Controlling the density of YAlO3 (R-3c) with the biaxial strain in the (0001) plane

For YAlO3 (R-3c), we look for the biaxial strain in the (0001) plane that brings the density to 5.199 g/cm³, allowing a tolerance of 0.010 g/cm³. Each run is a SevenNet-0+D3(BJ) calculation in SevenNet. Only the following settings can be computed: 0, +0.75, +1.5 and +2.25 %.

Our starting point is 0 %. There the result is 5.342 g/cm³. The result is too high. Physics helps with the next choice here: stretching a crystal usually lowers its density. Following this, we move to +0.75 %, which gives 5.288 g/cm³.

A linear estimate from the last two runs points to about +1.99 %. The nearest setting we can use is +2.25 %, and it gives 5.178 g/cm³. With the target between the results at +0.75 % and +2.25 %, the next setting is +1.5 %, which lies between them. There the value is 5.233 g/cm³. Between +1.5 % and +2.25 % there is no further setting to try, and the target of 5.199 g/cm³ sits between their results without either one being close enough. We therefore report +2.25 %, whose result of 5.178 g/cm³ is the closer one. If the value changed linearly between the two, the target would be reached at about +1.96 %.